**A search of crystals that contain germanium for a specified formation energy**

We screen 9 crystals that contain germanium for a formation energy of -0.917 eV/atom, allowing 0.040 eV/atom, with sequential SevenNet-l3i5 calculations in SevenNet.

We list the mean nearest-neighbour distance of all candidates, taken from earlier calculations, in the table below.

| candidate | structure | mean nearest-neighbour distance (Å) |
|---|---|---|
| RbAgGeF6 | P3m1 | 2.030 |
| Co2Ni2GeSn | P3m1 | 2.430 |
| Hf2SiGe3N8 | R-3m | 1.995 |
| PtIr3SiGe3 | Pm | 2.480 |
| CaCu2Ge2 | I4/mmm | 2.605 |
| Si5Ge2C3 | P3m1 | 2.099 |
| ZnAg2Ge | Heusler | 2.847 |
| Na4SiGeS6 | Cm | 2.378 |
| Pd2Pt2Si3Ge | Pm | 2.471 |

For crystals that contain germanium, a larger mean nearest-neighbour distance mostly goes with a higher formation energy in earlier results. We use this trend to choose the next candidate.

For ZnAg2Ge, the first candidate, the calculation gives 0.109 eV/atom.

A smaller mean nearest-neighbour distance should lower the result, so we calculate Pd2Pt2Si3Ge, with 2.471 Å, and find -0.583 eV/atom.

A straight line through the last two results puts the target at a mean nearest-neighbour distance of about 2.290 Å. Of the remaining candidates, Na4SiGeS6 comes closest (2.378 Å) and gives -0.927 eV/atom.

This crystal fulfils the criterion, which concludes the search.